### Search among crystals of space group C2/m that contain oxygen for a given volume per atom

Goal: a volume per atom of 10.936 Å³, within 0.200 Å³, among 9 crystals of space group C2/m that contain oxygen. One candidate per run, calculated with rSCAN in VASP 6.6.1.

Each candidate is listed with its known mean atomic mass:

| candidate | mean atomic mass (u) |
|---|---|
| Li3AlGa2O6 | 24 |
| ScInO3 | 42 |
| AlInO3 | 38 |
| GaInO3 | 47 |
| Mg2SiGeO6 | 25 |
| Li2AlGaO4 | 22 |
| HfTi3O8 | 38 |
| Li5TaO5 | 27 |
| MgTa2O6 | 54 |

Among crystals of space group C2/m that contain oxygen, earlier results show that a higher mean atomic mass mostly goes with a larger volume per atom. This guides the choice of candidates.

The search starts with Li2AlGaO4, whose volume per atom comes out as 8.380 Å³. The result lies below the target, so the search moves to a higher mean atomic mass. AlInO3, at 38 u, gives 10.829 Å³. With this crystal the target 10.936 Å³ is met, and the search ends after two runs.